We look for a crystal with a Young's modulus of 185.10 GPa, within 6.00 GPa, among 12 crystals of space group Pm. Each candidate is calculated separately with MACE-MPA-0, using MACE.

For each candidate, the volume per atom has been computed before. The following table lists these values.

```
candidate      volume per atom (Å³)
Ti7IrSi8                       14.5
Ti5Ni2PdSi8                    14.2
Zn3Ag3Sn2                      19.6
NiCu2Sn                        13.8
Ti4CoNi2IrSi4                  13.6
CoPtRu2Si4                     13.7
Al4As3P                        22.8
Al2GaSbN4                      13.0
AlGa7Sb2P6                     23.0
TaNb2VC2N2                     10.8
HfW3Si3Ge                      15.2
Hf3Ge3N8                       14.4
```

Among crystals of space group Pm, a larger volume per atom has mostly gone together with a lower Young's modulus in earlier results, and the search uses this as a guide.

The first calculation, for TaNb2VC2N2, yields a Young's modulus of 296.45 GPa. The result lies above the target, so the next choice is HfW3Si3Ge, with a larger volume per atom of 15.2 Å³. This gives 181.27 GPa. This is the crystal the search was looking for, so no further candidates need to be checked.